Task for HfB2 (P6/mmm): tune the strain along [1-100] under uniaxial stress until the volume per atom hits 10.12 Å³, within 0.01 Å³. All runs use r2SCAN in GPAW. The only settings we can calculate are 0, +1, +2 and +3 %.

At 0 % the calculation returns 9.91 Å³. So far the value is too low, and stretching a crystal usually gives it more volume. This points to +2 % as the next setting. It gives 10.05 Å³. The linear estimate from the last two runs points to +3.0 %. We run at +3 %, the closest setting we have, and get 10.12 Å³. This meets the target of 10.12 Å³, so no further runs are needed.

The following table collects the runs above in chronological order.

| strain (%) | volume per atom (Å³) |
|---|---|
| 0 | 9.91 |
| 2 | 10.05 |
| 3 | 10.12 |